## On the strain along [010] under uniaxial stress required for a target minimum optical phonon frequency in TiNbSi2 (Immm)

At which strain along [010] under uniaxial stress the minimum optical phonon frequency of TiNbSi2 (Immm) reaches 74.9 cm⁻¹, within 2.0 cm⁻¹, is determined below by a series of PBEsol calculations in the unnamed code. The available runs are restricted to the settings -3.6, -2.4, -1.2 and 0 %.

The initial run is made at 0 % and gives 71.5 cm⁻¹. Because the initial run was made at the extreme setting and its value was too low, the search could continue in one direction only. At -2.4 % the value is 89.3 cm⁻¹. The target lies between the results at -2.4 % and 0 %, so the next run is at -1.2 %, between the two. It gives 81.0 cm⁻¹. No setting meets the tolerance. The target of 74.9 cm⁻¹ lies between the results for the neighbouring settings -1.2 % and 0 %, but neither is close enough. The nearer of the two is 0 %, with 71.5 cm⁻¹. Linear interpolation between the two results reaches the target at about -0.4 %.